**Target volume per atom of HfS3 (P2_1/m): determination of the strain along [001] under uniaxial stress**

The strain along [001] under uniaxial stress is sought at which HfS3 (P2_1/m) has a volume per atom of 19.407 Å³ within 0.020 Å³. Each run is a PBE+D3(BJ) calculation in VASP. Settings other than -3, -2, -1 and 0 % are not available.

The search begins at 0 %, giving 19.842 Å³. The value so far is too high. Since stretching a crystal usually gives it more volume, the next setting is −1 %, which gives 19.695 Å³.

A linear estimate from the last two runs puts the target near −3.0 %. The closest setting available is −3 %, which gives 19.415 Å³. The target 19.407 Å³ is met within the tolerance, which ends the search after three runs.

Below, the same runs appear in the order in which they were carried out.

| strain (%) | volume per atom (Å³) |
|---|---|
| 0 | 19.842 |
| −1 | 19.695 |
| −3 | 19.415 |